For Si2GeSn (P-4m2), a volume per atom of 24.01 Å³ is wanted, with a tolerance of 0.02 Å³. The strain along [001] under uniaxial stress is changed from run to run, and the volume per atom is calculated each time with r2SCAN in VASP. For this question, the settings at which runs can be carried out are -3, -2, -1 and 0 %, and no others.

A value of 24.15 Å³ is found in the first run, which is made at 0 %. The result obtained so far is too high. This can be corrected by using the fact that stretching a crystal usually gives it more volume. On that basis -2 % is chosen, giving 23.95 Å³. A linear estimate from the last two runs puts the target at about -1.4 %. Since the nearest setting that can be used is -1 %, the next run is made there. It gives 24.05 Å³. The target of 24.01 Å³ lies between the results for the neighbouring settings -2 % and -1 %, but neither result is within the tolerance. No setting meets the target. The closest is -1 %, with 24.05 Å³. A straight line between the two results reaches the target at about -1.4 %.